Screening films that contain tungsten by surface energy

Among 13 films that contain tungsten, the task is to find one with a surface energy of 3.34 J/m², within 0.10 J/m². Candidates were run with PBE in CP2K, one by one. For reference, here is the mean nearest-neighbour distance of every candidate, taken from previous calculations.

| candidate | crystal structure | film | mean nearest-neighbour distance (Å) |
|---|---|---|---|
| W2MoSi6(001) | C222 | 13.2 Å | 2.5075 |
| NbWO4(010) | Cmmm | 10.6 Å | 1.9643 |
| Sr2ZnWO6(010) | P2_1/c | 11.2 Å | 2.0071 |
| WP2(010) | Cmc2_1 | 22.2 Å | 2.2858 |
| ReW2(001) | Fmmm | 19.9 Å | 2.6882 |
| WMoO4(010) | Cmmm | 3.5 Å | 1.9528 |
| Cs2WCl6(111) | Fm-3m | 12.2 Å | 2.6831 |
| WGe2(110) | I4/mmm | 9.4 Å | 2.5968 |
| WO2(110) | P4_2/mnm | 3.5 Å | 1.9630 |
| TiWO4(010) | Cmmm | 13.7 Å | 1.9529 |
| WSi2(0001) | P6_422 | 11.1 Å | 2.5020 |
| TaW2(001) | Fmmm | 20.3 Å | 2.7369 |
| TiW2(001) | Fmmm | 13.3 Å | 2.6943 |

Among films that contain tungsten, a larger mean nearest-neighbour distance has mostly gone with a higher surface energy in earlier results, and the search uses this. A first calculation for TiWO4(010) yields a surface energy of 0.70 J/m². The value falls short, which points to a crystal with a larger mean nearest-neighbour distance. Next is TaW2(001) (2.7369 Å), giving 3.25 J/m². This crystal is the one we were looking for, so the search stops here.